The task is to find the biaxial strain in the (111) plane at which the density of PbSe (rock salt) reaches 8.094 g/cm³, within 0.010 g/cm³, using PBEsol calculations in CP2K 2026.2. Runs are possible at -2, -1, 0, +1 and +2 % only, so the answer has to be one of these settings.

With the setting at 0 %, the first result is 8.015 g/cm³. With the value too low, the choice of the next setting follows from the fact that stretching a crystal usually lowers its density. It is −2 %, with a result of 8.172 g/cm³. Drawing a straight line through the last two results puts the target at about −1.0 %. Of the available settings, −1 % is nearest, and it gives 8.090 g/cm³. The run at −1 % gives 8.090 g/cm³, which meets the target of 8.094 g/cm³, after three runs in all.